Calculations with rSCAN in VASP 6.6.1 are run on one candidate at a time to find which of 11 crystals that contain aluminium has a band gap of 2.57 eV, within 0.10 eV. The crystal structures used here had already been relaxed with PBE before these calculations were run.

Each candidate's mean atomic mass was already known, and these values are collected below.

```
candidate   structure  mean atomic mass (u)
NbAlO4          P-4m2                  30.6
ZnAl2GeC         P3m1                  40.8
AlBN2              Cm                  16.5
Al5Co2Pt3        C2/m                  83.8
AlIn4AsP4        Imm2                  68.5
Al2Ga3As5        Imm2                  63.8
Al2In2BN5         R3m                  36.4
AlGa2As3         P3m1                  65.2
Sc2AlRuO6          R3                  31.4
Al2Ga3InN6       P3m1                  38.5
AlGaIn2Sb4        R3m                 101.7
```

Among crystals that contain aluminium, earlier results indicate that a higher mean atomic mass mostly goes with a smaller band gap, so the search was steered by the mean atomic mass of each candidate.

A first calculation, for Al5Co2Pt3, returns 0.00 eV. To bring the value up, the search turns to AlBN2, which has a lower mean atomic mass of 16.5 u. Its result is 2.73 eV. A linear estimate from the last two results suggests a mean atomic mass of about 20.4 u. Among the crystals not yet calculated, NbAlO4 is the closest, at 30.6 u, and its result is 2.54 eV. That result matches the target of 2.57 eV, so this crystal is the one that was sought.